### The minimum direct gap of crystals of space group P2_1 and the search for a target value

We search 11 crystals of space group P2_1 for a minimum direct gap of 0.54 eV, within 0.10 eV, and calculate the minimum direct gap for one candidate at a time with PBEsol in Quantum ESPRESSO. Earlier calculations supply the mean nearest-neighbour distance for all candidates, and I list them here.

| candidate | mean nearest-neighbour distance (Å) |
|---|---|
| FePdAs2Se2 | 2.353 |
| SiGeN2O | 1.699 |
| Li2H2SeO5 | 1.514 |
| YTaO4 | 2.036 |
| Al2GaInSbAs3 | 2.504 |
| Ru2SiGe | 2.410 |
| Mg2SiGeN4 | 1.854 |
| SiO2 | 1.615 |
| ScTaO4 | 2.012 |
| YAlInN3 | 1.997 |
| AlInBN3 | 1.731 |

The choice follows a trend from earlier results. In crystals of space group P2_1, the minimum direct gap is mostly smaller when the mean nearest-neighbour distance is larger.

We start with SiO2, whose minimum direct gap comes out at 5.63 eV. With the result above the target, we turn to a larger mean nearest-neighbour distance. The candidate Al2GaInSbAs3 has a mean nearest-neighbour distance of 2.504 Å and gives 0.59 eV. The result falls within the tolerance, so this is the crystal the search is after.